The search described below seeks the biaxial strain in the (001) plane at which AlGaIn2P4 (P-4m2) has a density of 4.045 g/cm³, within 0.004 g/cm³, with every run done with r2SCAN in VASP 6.6.1. Runs are available at -1, -0.5, 0, +0.5 and +1 % and at no other settings, which means the setting in question can only be one of these.

The first run, at 0 %, gives 4.083 g/cm³. It is known that stretching a crystal usually lowers its density. With the current value too high, this pointed the search toward +1 %, and the run there gave 4.044 g/cm³. This lies within the tolerance, so the search ends here after two runs.